The aim is a density of 5.432 g/cm³ for In2CS (P3m1), within 0.010 g/cm³, and the setting to vary is the biaxial strain in the (0001) plane. Each run is a PBEsol calculation in VASP 6.6.1. My calculations are limited to the following settings: -1, 0, +1 and +2 %.

The first run, at 0 %, gives 5.517 g/cm³. The current result is too high. I use the fact that stretching a crystal usually lowers its density, so +1 % is the natural next step. It gives 5.435 g/cm³. That is within the tolerance, so I stop here.